At which biaxial strain in the (0001) plane does the density of MgCdSn2O6 (R3) reach 6.317 g/cm³, within 0.010 g/cm³? Calculations with MACE-MPA-0 in MACE can answer this. Runs were possible at a fixed set of settings only. These were -2, -1, 0, +1 and +2 %.

At 0 %, the calculation gives 6.241 g/cm³. It is known that stretching a crystal usually lowers its density. With the value too low, the search turns to −1 %. The result there is 6.315 g/cm³. That meets the target of 6.317 g/cm³, so the search is over.